**Adjustment of biaxial strain in the (0001) plane to reach the required strain normal to the plane of NiPd (R-3m)**

This memo records a search for the biaxial strain in the (0001) plane at which NiPd (R-3m) has a strain normal to the plane of 0.67 %, within 0.20 %, using LDA in VASP. Calculations can be carried out for -2, -1, +1 and +2 % only, and at no other setting.

The search starts at +2 %, which gives -1.52 %. The current value is too low. Since a crystal that is stretched in a plane usually gets thinner across it, the next run uses +1 %. It gives -0.77 %. From a straight line through the two latest results, the target falls at roughly -0.9 %. The closest available setting is -1 %. It yields 0.81 %. This is within tolerance of the target, and the search ends.

Runs described above, in the order in which they were made:

| strain (%) | normal strain (%) |
|---|---|
| 2 | -1.52 |
| 1 | -0.77 |
| -1 | 0.81 |